### Identifying, among crystals of two elements, a crystal with a specified minimum direct gap

Among 9 crystals of two elements, a crystal is sought with a minimum direct gap of 7.00 eV, within a tolerance of 0.10 eV. The minimum direct gap of each candidate is calculated in turn with LC-ωPBE, using VASP. These calculations start from structures that had already been relaxed with r2SCAN.

The following table lists the candidates together with their known mean atomic mass.

\begin{tabular}{lr}
\hline
candidate & mean atomic mass (u) \\
\hline
SiSe2 (I-42d) & 62.01 \\
CdS (wurtzite) & 72.23 \\
TiO2 (rutile) & 26.62 \\
AlN (rock salt) & 20.49 \\
SiS2 (I-42d) & 30.74 \\
SiTe2 (I-42d) & 94.43 \\
AgP2 (P2\_1/c) & 56.61 \\
CdTe (zinc blende) & 120.00 \\
SiC (P6\_3mc) & 20.05 \\
\hline
\end{tabular}

Previous results for crystals of two elements indicate that the minimum direct gap is mostly smaller where the mean atomic mass is higher. This relation informs the selection.

The first calculation, for SiC, gives a minimum direct gap of 9.50 eV. This result is too high, so a crystal with a higher mean atomic mass is taken next: SiSe2, with a mean atomic mass of 62.01 u. It gives 8.16 eV. On a linear estimate, the target should be met at a mean atomic mass near 98.33 u. SiTe2, with a mean atomic mass of 94.43 u, is the nearest of the remaining crystals and gives 6.59 eV. To raise the result, the search moves to a lower mean atomic mass, selecting CdS (72.23 u). The value obtained is 7.06 eV. This identifies the crystal sought, and the search concludes after four runs.